**Adjusting the surface energy of Ti2AlC (P6_3/mmc) by thickness of a film with (10-10) faces**

Using PET-MAD-S 1.6 in UPET, we look for the thickness of a film with (10-10) faces at which Ti2AlC (P6_3/mmc) reaches a surface energy of 2.709 J/m², allowing a deviation of 0.005 J/m². It is worth keeping in mind that the runs are limited to a fixed set of settings, namely 5.3, 8, 10.6 and 13.3 Å.

A first calculation at 8 Å yields 2.791 J/m². Too high, then. To learn which way to go, a second run is made at 5.3 Å, and it gives 2.710 J/m². At 5.3 Å the result is 2.710 J/m², which meets the target of 2.709 J/m² after two runs.